# Setting the thickness of a film with (10-10) faces to reach a chosen surface energy in Nb2N (P-31m)

The task is to set the thickness of a film with (10-10) faces so that the surface energy of Nb2N (P-31m) is 2.879 J/m², give or take 0.007 J/m². We use PBEsol calculations in the unnamed plane-wave code. Only the following settings are possible for the runs: 4.6, 9.1, 13.7 and 18.2 Å.

The first run is at 13.7 Å. It gives 3.022 J/m². That is too high. To find out which way to go, we make a second run at 9.1 Å. The result is 3.007 J/m². The last step went the right way, but not far enough. So we go further, to 4.6 Å. This gives 2.881 J/m². This result is within the tolerance. The search took three runs in total.